This search varies the strain along [0001] under uniaxial stress for FeNi5 (P-3m1) until its uniaxial stress comes within 0.80 GPa of -8.44 GPa. Each run uses PBE in VASP. Runs are possible only at -2.4, -1.2, +1.2 and +2.4 %.

The first run, at +2.4 %, gives 7.23 GPa. With the value too high, the search turns to -1.2 %, because more stretching needs more tensile stress. The run gives -3.88 GPa. By a straight line through the two latest runs, the target falls at about -2.7 %. The closest setting, -2.4 %, yields -7.94 GPa. With this result inside the tolerance, the search ends. It takes three runs in all.

The following table gives every run, in the order it was made.

| strain (%) | uniaxial stress (GPa) |
|---|---|
| 2.4 | 7.23 |
| -1.2 | -3.88 |
| -2.4 | -7.94 |